Tuning the mean nearest-neighbour distance of Mn3In2Re3C2 (P-4m2) by biaxial strain in the (001) plane

Calculations with PBEsol in VASP 6.6.1 determine the biaxial strain in the (001) plane at which the mean nearest-neighbour distance of Mn3In2Re3C2 (P-4m2) comes to 2.12 Å, within 0.01 Å. The available settings are limited to -4.5, -3, -1.5 and 0 %.

A first calculation at -3 % yields 2.14 Å. It is known that stretching a crystal usually moves its atoms apart. The value so far being too high, -4.5 % was chosen next and gave 2.12 Å. The value is close enough to the target, so no further run is needed. The search took two runs.